Progress on a search of crystals of four elements by minimum direct gap

Among 13 crystals of four elements, we want one with a minimum direct gap of 0.491 eV, accepting a deviation of up to 0.080 eV. The candidates are run one by one with PBEsol in Quantum ESPRESSO 7.5. Below are the values of formation energy for all candidates, as obtained in earlier calculations.

| candidate | structure | formation energy (eV/atom) |
|---|---|---|
| YAlGa2N4 | I-4 | −0.97 |
| Al2Ga2SbAs3 | P-4m2 | −0.27 |
| Al2Ga2InAs5 | I-4m2 | −0.32 |
| Y2HfGeO7 | Cm | −3.13 |
| LaTaN2O | Fmmm | −2.08 |
| ZrHfSn2O6 | R3m | −2.56 |
| SrMgTeSe | R3m | −1.42 |
| Al2InB2N5 | R3m | −0.66 |
| Y3Sc2InN6 | Pm | −1.57 |
| Ca2ScSbO6 | P4/mmm | −2.59 |
| Zn3Cd2Se4S | R3m | −0.63 |
| Ba2SrTi3O9 | P4/mmm | −3.24 |
| Al7SbAs5P | R3m | −0.39 |

Among crystals of four elements, a higher formation energy has mostly gone together with a smaller minimum direct gap in earlier results. That trend helps decide which candidate to try next.

Our first calculation was for Ba2SrTi3O9. Its minimum direct gap is 1.988 eV. Too high. We therefore moved to a higher formation energy and took Y3Sc2InN6, with −1.57 eV/atom. It yields 0.512 eV. That matches the target of 0.491 eV within the tolerance, and the search ends after two runs.